For BaO (NiAs type), the task is to tune the share of Ba replaced by Sr until the lattice parameter c is 6.4705 Å, within 0.0200 Å. Each setting is calculated with rigid-ion Morse in LAMMPS. The calculations can be done at 0, 33.3, 66.7, 83.3 and 100 % and at no other settings.

The search begins at 0 %, with a result of 6.7785 Å. The first run already used the setting at the end of the range, and its value came out too high. Only settings on one side remain, so the next run used 33.3 %, which gave 6.6288 Å. Drawing a straight line through the last two results puts the target at roughly 69 %. The next run was therefore at 66.7 %, the nearest available setting, and gives 6.4843 Å. That meets the target of 6.4705 Å within the tolerance, which ends the search after three runs.